**Finding the biaxial strain in the (0001) plane that gives MoSeS (P-6m2) a chosen density**

At what biaxial strain in the (0001) plane does the density of MoSeS (P-6m2) reach 5.865 g/cm³, within 0.020 g/cm³? We answer this with calculations using PBE+D3(BJ) in VASP. Only the following settings are available for runs: 0, +1.2, +2.4 and +3.6 %.

A first calculation at +2.4 % yields 5.969 g/cm³. The value so far is too high. Since stretching a crystal usually lowers its density, the next setting should be +3.6 %. The run at +3.6 % gives 5.856 g/cm³. Since this is within the tolerance, the search is finished after two runs. Between the runs, interpolation puts the exact target of 5.865 g/cm³ at about +3.50 %.